### Which of the crystals of space group Fd-3m meets a target band gap

The task is to find which of 8 crystals of space group Fd-3m has a band gap of 3.724 eV, to within 0.200 eV. Calculations with PBE0@PBE in GPAW give the band gap of one candidate at a time. The crystal structures rest on a relaxation with PBEsol, carried out before the present calculations. We already know the mean atomic mass of every candidate and list it below.

\begin{tabular}{lr}
\hline
candidate & mean atomic mass (u) \\
\hline
Hf3N4 & 84.50 \\
Ge3N4 & 39.13 \\
Sn3N4 & 58.88 \\
SiO2 & 20.03 \\
In2Ge2O7 & 44.26 \\
Si3N4 & 20.04 \\
La2Sn2O7 & 57.02 \\
La2Hf2O7 & 67.89 \\
\hline
\end{tabular}

Earlier results for crystals of space group Fd-3m show that those with a higher mean atomic mass mostly have a smaller band gap, and this guides the choice of the next candidate. We begin with Si3N4 and obtain 5.411 eV. The value lies above the target, and Ge3N4, with a higher mean atomic mass of 39.13 u, comes next. The calculation yields 4.069 eV. A straight line through the last two results puts the target at a mean atomic mass of about 44.04 u. Of the candidates left, In2Ge2O7 comes nearest with 44.26 u, and it gives 3.739 eV. This meets the target of 3.724 eV, so this crystal is the one sought.